## ZrNbPb2O6 (P4/mmm): steering its density with the pressure

At which pressure does the density of ZrNbPb2O6 (P4/mmm) reach 8.46 g/cm³, to within 0.02 g/cm³? Calculations with r2SCAN in VASP answer the question. The available runs cover 0, 4, 8 and 12 GPa and nothing in between.

Starting from 8 GPa, the calculation gives 8.64 g/cm³. The value so far is too high. Since pressure raises the density, the next setting to try is 0 GPa, which gives 8.30 g/cm³. Treating the change between the last two runs as linear, we expect the target near 3.8 GPa. The run at 4 GPa, the nearest available, gives 8.47 g/cm³. This result falls inside the tolerance, and the search stops here.